A net spin moment per atom of 2.36 μB, within 0.08 μB, is sought among 15 crystals of space group Cmmm, calculating the candidates one by one with r2SCAN in VASP 6.6.1. The geometries come from an earlier relaxation with PBE. Earlier calculations supply the density of states near the Fermi level of the candidates, which the table below collects.

| candidate | DOS within 0.2 eV of the Fermi level (states/eV per atom) |
|---|---|
| Fe5Pt2Ru | 0.966 |
| ZnFe2B2 | 0.560 |
| Mn2Fe2N | 0.557 |
| HfCrN | 0.622 |
| CoCu2Pt | 0.639 |
| Al2CoCuRu2 | 0.705 |
| CoAg | 0.610 |
| TiTaO4 | 0.467 |
| NbRuO4 | 0.363 |
| Fe7Pd | 0.689 |
| Mn2Ni2N | 0.485 |
| Co3Rh | 0.833 |
| Fe3Co2Ni | 0.826 |
| TaRuO4 | 0.334 |
| Fe4Co3Ni | 0.761 |

The choice is guided by earlier results for crystals of space group Cmmm, in which the net spin moment per atom is mostly larger where the density of states near the Fermi level is higher. The first candidate is TaRuO4, with a net spin moment per atom of 0.18 μB. This result is too low, so a crystal with a higher density of states near the Fermi level is taken next: Fe4Co3Ni, with a density of states near the Fermi level of 0.761 states/eV per atom. It gives 2.29 μB. This is the crystal in question, and no further candidates need be examined.